I searched for the pressure at which the calculated density of Mo3Te4 (R-3) equals 8.10 g/cm³ within 0.07 g/cm³. All runs used PBEsol in the unnamed plane-wave code. I could run the calculations only at the following settings: -1, 0, 0.3, 0.7, 3, 5, 7.5 and 10 GPa.

I began at 0.3 GPa, which gave 7.72 g/cm³. It is known that pressure raises the density. Because the current value was too low, this pointed to 5 GPa as the next setting, and the run there gave 8.35 g/cm³. According to a linear estimate, the target lies at about 3.13 GPa. The run at 3 GPa, as close to this as the settings allow, gave 8.11 g/cm³. This falls within the tolerance, and the search was complete.